Question: which of 10 films that contain magnesium has a band gap of 4.3 eV, within 0.1 eV? The band gap is calculated with r2SCAN in GPAW, one candidate at a time.

Earlier calculations give the mean nearest-neighbour distance of each candidate:

| candidate | crystal structure | film | mean nearest-neighbour distance (Å) |
|---|---|---|---|
| Mg2Ge(111) | antifluorite | 7.4 Å | 2.72 |
| MgScGa(110) | half-Heusler | 6.8 Å | 2.75 |
| MgC2(001) | I4/mmm | 8.4 Å | 1.57 |
| MgS(001) | rock salt | 15.5 Å | 2.57 |
| MgSe(001) | rock salt | 16.3 Å | 2.69 |
| MgTe(10-10) | wurtzite | 7.9 Å | 2.72 |
| MgCdHgTe3(010) | Imm2 | 4.6 Å | 2.75 |
| Mg2Si(111) | antifluorite | 11.0 Å | 2.71 |
| MgO(001) | rock salt | 10.5 Å | 2.10 |
| LiMgAs(110) | half-Heusler | 8.8 Å | 2.61 |

For films that contain magnesium, earlier results indicate that the band gap is mostly smaller where the mean nearest-neighbour distance is larger. The search uses this to decide which candidate to try. The first candidate is MgSe(001). Its band gap is 2.6 eV. That is too low. So the next candidate has a smaller mean nearest-neighbour distance: MgO(001), with 2.10 Å. It gives 4.3 eV. This is the one that was looked for, with the target of 4.3 eV met.